**Search over strain along [110] under uniaxial stress for a chosen volume per atom of TiNbO4 (I-4m2)**

I looked for the strain along [110] under uniaxial stress that gives TiNbO4 (I-4m2) a volume per atom of 12.53 Å³, allowing 0.01 Å³ either way. The calculations use MACE-MPA-0 in MACE. The available runs cover -1.6, -0.8, 0, +0.8 and +1.6 % and nothing in between.

I start at 0 % and get 12.50 Å³. With the value too low, I used what is known from physics: stretching a crystal usually gives it more volume. That pointed me to +1.6 %, and the run gave 12.55 Å³. Drawing a straight line through the last two results puts the target at about +0.96 %. At +0.8 %, the nearest setting I can use, the result is 12.53 Å³. That is close enough, so no further runs were needed.